Finding the biaxial strain in the (0001) plane that gives Sc2Al3In2N7 (R3m) a chosen band gap

For Sc2Al3In2N7 (R3m), we search for the biaxial strain in the (0001) plane that brings the band gap to 1.198 eV, accepting any result within 0.020 eV. All runs use r2SCAN in VASP. Runs are available at -3, -2, -1 and 0 % and at no other settings.

Starting at -2 %, we get a result of 1.090 eV.
This is too low. With a single run we cannot tell which direction to move, so a second run is made at 0 %. It gives 1.315 eV.
A straight line through the last two runs reaches the target at about -1.0 %. The nearest available setting is -1 %, which gives 1.207 eV.
With this result inside the tolerance, we stop after three runs.